The goal is a shear modulus of 58.0 GPa, with a tolerance of 6.0 GPa, among 10 crystals that contain carbon. We work through them one by one with SevenNet-l3i5 calculations in SevenNet. So before starting, here is the formation energy of each candidate, as found in earlier calculations.

```
candidate    structure  formation energy (eV/atom)
TaC        zinc blende                     -0.1257
Cd4CCl4         I4/mmm                     -0.3396
Cr2Mo2C3          C2/m                     -0.0218
Mo2GeC           P-6m2                     -0.0974
Hf2Cr3CN4         R-3m                     -0.8145
Hf2TaC3          P-3m1                     -0.9204
Al4Ga8C3            C2                      0.2035
TiTa2NbC4           Cm                     -0.7167
TiCr4CN4          P3m1                     -0.5807
Ti4C3N           Pm-3m                     -1.1670
```

Among crystals that contain carbon, a higher formation energy has mostly gone with a lower shear modulus in earlier results, so we can use the formation energy as a guide.

We start with Cd4CCl4, and its shear modulus comes out at 9.8 GPa. We're under the target, so the next candidate should have a lower formation energy. TiTa2NbC4 has -0.7167 eV/atom, and it comes out at 173.6 GPa. Fitting a straight line through the last two results gives a formation energy near -0.4506 eV/atom. We pick TiCr4CN4, at -0.5807 eV/atom, the nearest one left, and get 144.0 GPa. We've now done three runs, and it's worth stepping back. The pattern in the results, together with the search rule, points to a formation energy between -0.5807 eV/atom and -0.3396 eV/atom. When we check the candidates we haven't run yet, none of them has a value there. So we stop here without a match, and the closest result remains 9.8 GPa for Cd4CCl4.